### Dependence of the minimum direct gap of GaInN2 (P-4m2) on strain along [001] under uniaxial stress

This section locates, by LDA calculations in SIESTA, the strain along [001] under uniaxial stress for which the minimum direct gap of GaInN2 (P-4m2) equals 0.503 eV within 0.008 eV. Calculations are available only at 0, +1.5, +3 and +4.5 %.

Starting at +1.5 %, we obtain 0.458 eV. Since the result falls short of the target and the direction of change is not yet known, a second run follows at +4.5 %, yielding 0.350 eV. From the last two runs, a linear estimate puts the target at about +0.3 %. The closest available setting is 0 %, which gives 0.505 eV. This value falls within the tolerance, and no further runs are needed.